The question was which biaxial strain in the (010) plane gave MgZnSeS (Pmm2) a mean nearest-neighbour distance of 2.463 Å, within 0.001 Å. It was answered with calculations using PET-OMat-S in UPET 0.3.1. The set of settings at which runs could be made was restricted to 0, +0.8, +1.6 and +2.4 %.

The search began at +0.8 %, which gave 2.445 Å.

The run left the value too low. As stretching a crystal usually moves its atoms apart, the setting was moved to +1.6 %, and the result was 2.454 Å.

From the last two runs, a linear estimate placed the target near +2.40 %. The nearest available setting, +2.4 %, gave 2.463 Å.

The result lay close enough to the target of 2.463 Å, so the search stopped here.

Each run from the steps above appears in the table below, listed in the order of execution.

| strain (%) | mean nearest-neighbour distance (Å) |
|---|---|
| 0.8 | 2.445 |
| 1.6 | 2.454 |
| 2.4 | 2.463 |